**Finding a crystal with a target volume per atom among crystals of space group P-6m2 that contain bromine**

We want to find which of 10 crystals of space group P-6m2 that contain bromine has a volume per atom of 53.6 Å³, within 1.0 Å³. We calculate the volume per atom for one candidate at a time with PBE in VASP.

The following table gives the mean atomic mass for each candidate, which is known before the search.

| candidate | mean atomic mass (u) |
|---|---|
| Ti2PBr | 51.7 |
| Cs3Br2F | 96.3 |
| Rb3BrCl2 | 67.9 |
| Cs3IBr2 | 114.2 |
| Ti4P2IBr | 57.5 |
| Cs3BrCl2 | 91.6 |
| Na3BrCl2 | 36.6 |
| K3BrCl2 | 44.7 |
| CsRbMg2Br6 | 74.6 |
| Li3BrCl2 | 28.6 |

Earlier results for crystals of space group P-6m2 that contain bromine show that those with a higher mean atomic mass mostly have a larger volume per atom. I use this to guide the choice. For the first candidate, Li3BrCl2, we obtain 18.7 Å³. This is below the target, so we pick a crystal with a higher mean atomic mass next: Cs3Br2F, with a mean atomic mass of 96.3 u. It gives 42.4 Å³. To raise the result, we look for a crystal with a higher mean atomic mass. Cs3IBr2, at 114.2 u, gives 53.6 Å³. The result falls within the tolerance, so this is the crystal the search is after.